Among 13 crystals that contain tellurium, a crystal with a band gap of 0.72 eV within 0.08 eV is sought. The candidates are calculated one after another with r2SCAN+D3(BJ) in VASP. The geometries used here had been obtained beforehand by relaxation with PBEsol. The following table gives the mean atomic mass of every candidate, which is known in advance.

\begin{tabular}{lrr}
\hline
candidate & structure & mean atomic mass (u) \\
\hline
Cu2HgSiTe4 & I-42m & 108.3 \\
MgTe & zinc blende & 76.0 \\
HgTe & P3\_121 & 164.1 \\
ZnTe & P6\_3mc & 96.5 \\
Cd6TeSe5 & R3 & 99.7 \\
ZnTe & wurtzite & 96.5 \\
Be2Cd3TeS4 & I-4m2 & 61.1 \\
HgTe & zinc blende & 164.1 \\
Cd3HgTe4 & P-43m & 131.0 \\
CdTe & P6\_3mc & 120.0 \\
MgCdTe2 & P3m1 & 98.0 \\
CdHgTeS & P3m1 & 118.2 \\
CsInTe3 & P2\_1/c & 126.1 \\
\hline
\end{tabular}

In earlier results for crystals that contain tellurium, crystals with a higher mean atomic mass were mostly found to have a smaller band gap, and this was taken into account in choosing the next candidate.

Calculation of MgTe as the first candidate yields 3.16 eV.

The result lies above the target. Accordingly, HgTe (P3_121), whose mean atomic mass of 164.1 u is higher, is calculated next and gives 0.00 eV.

To raise the result, a crystal with a lower mean atomic mass is selected: Cd3HgTe4 (131.0 u). Its calculation yields 0.76 eV.

This crystal is therefore the one that was sought, and the search was concluded after three runs.